For BiTeCl (P6_3mc), we look for the number of layers that gives an energy above the bulk of 0.39 J/m² (within 0.01 J/m²). Calculations with PBE+D3(BJ) in GPAW will tell us. Our choice is limited to 1, 2, 3 and 4 layers. Any other setting is outside what we can compute.

We begin with a run at 2 layers. It returns 0.35 J/m². The result lies below the target. One run gives no direction, so we test 4 layers. That gives 0.42 J/m². The target lies between the results at 2 layers and 4 layers. So we try 3 layers, which lies between them. It gives 0.39 J/m². That meets the tolerance. No further runs are needed.